### Finding the share of Se replaced by S that gives Fe2Se3 (R-3c) the wanted lattice parameter a

At which share of Se replaced by S does the lattice parameter a of Fe2Se3 (R-3c) reach 5.8174 Å, within 0.0200 Å? To answer this I ran calculations with r2SCAN in VASP. As it stands, we can compute results at 0, 33.3, 83.3 and 100 % and at no other settings.

The first run, at 83.3 %, gave 5.8732 Å. Since the value was too high and the direction was not yet known, I made a second run at 33.3 %, obtaining 6.0419 Å.

The last two runs, joined by a straight line, suggest about 100 %. At 100 %, the nearest setting available, the result was 5.8174 Å. With this result the target is met within the tolerance, after three runs.